Task: find the strain along [001] under uniaxial stress that brings the volume per atom of CoNi7Si3Ge (Pm) to 10.82 Å³. The result may deviate by 0.01 Å³. We compute with PBEsol in VASP. The available settings are -1.2, 0, +1.2 and +2.4 %. No others can be used.

We start at 0 %. The result is 10.79 Å³. The value so far is too low. We know that stretching a crystal usually gives it more volume. The next setting is therefore +2.4 %. It gives 10.87 Å³.

From the last two runs, a straight line gives about +0.9 %. We take +1.2 %, the nearest setting. It returns 10.83 Å³. The result is close enough to 10.82 Å³. No further run is needed.

The table lists every run described above, in the order in which it was made.

| strain (%) | volume per atom (Å³) |
|---|---|
| 0 | 10.79 |
| 2.4 | 10.87 |
| 1.2 | 10.83 |